## Finding the share of Se replaced by S at which Ag4TeSe5 (I4/m) reaches a target extinction coefficient at 193 nm

The aim is to find the share of Se replaced by S at which the extinction coefficient at 193 nm of Ag4TeSe5 (I4/m) equals 1.699 to within 0.004. I use PBEsol calculations carried out with VASP. I could only run calculations at 0, 40, 60, 80 and 100 %, so the answer is restricted to these settings.

I start at 0 % and obtain 1.606. My first result, obtained at one limit of the settings, was below the target. With only one direction left to explore, I ran 60 % next and obtained 1.678. A straight line through the last two runs reaches the target at about 78 %. The nearest available setting is 80 %, which gives 1.698. The result agrees with 1.699 within the tolerance, which concluded the search. In total I made three runs.

For completeness, I list every run in the sequence in which it was carried out.

| share replaced (%) | extinction coefficient at 193 nm |
|---|---|
| 0 | 1.606 |
| 60 | 1.678 |
| 80 | 1.698 |